To find the share of Se replaced by Te at which GeSnSe4 (single layer) has a formation energy of -0.08 eV/atom (within 0.01 eV/atom), I ran a series of PET-OMat-S calculations in UPET. Please keep in mind that only 0, 25, 50, 75 and 100 % can be computed. Intermediate settings are not accessible.

At 0 %, the calculation gives -0.22 eV/atom.

With the first run at the end of the available range giving a value that is too low, all remaining settings lie on one side of it. Of these, 50 % is tried next and gives -0.08 eV/atom.

This agrees with -0.08 eV/atom within the tolerance, so no further runs are needed.